I want the biaxial strain in its plane that brings the band gap of WSe2 (single layer) to 1.574 eV, within 0.030 eV, and I find it through r2SCAN calculations in VASP. Calculations can be run at -1, 0, +1 and +2 %, but not at values in between or beyond these.

The run at +1 % comes first and gives 1.530 eV. Since the result is too low and one point does not show the direction, I add a run at +2 %. It yields 1.418 eV.

Going the other way from the last step, I run at 0 % and obtain 1.655 eV. This search found no setting within the tolerance. The target, 1.574 eV, lies between the results of the neighbours 0 % and +1 %. I keep +1 % as the closest, with 1.530 eV, and a linear estimate between the two gives about +0.6 %.